This entry searches 10 crystals of space group Pm for one with a Debye temperature of 344 K, allowing 10 K. I calculate candidates in turn with PET-OMat-S, using UPET 0.3.1. Below, the candidates are listed with their volume per atom, taken from earlier calculations.

| candidate | volume per atom (Å³) |
|---|---|
| Ni2Pt6Si3Ge | 14.608 |
| Mg2BeCd2HgSe6 | 26.638 |
| Ti2V2PdSi3 | 14.699 |
| Y2ScIn5N8 | 13.294 |
| Cr3Ru3P2 | 12.797 |
| MnCoNi2B4 | 7.986 |
| AlGa5Sb3As2P | 26.266 |
| ZrHf2NiSi4 | 16.298 |
| NiPd2PtSi4 | 14.422 |
| CrW3CN3 | 9.969 |

For crystals of space group Pm, those whose volume per atom is larger have mostly had a Debye temperature that is lower, according to earlier results. That guides which candidate comes next. First candidate: MnCoNi2B4, with a Debye temperature of 698 K. Too high, so I pick AlGa5Sb3As2P, whose volume per atom is larger at 26.266 Å³. Its result is 292 K. Below target. The next choice is ZrHf2NiSi4, with a smaller volume per atom of 16.298 Å³, giving 341 K. This is the crystal that was looked for, so the search ends here.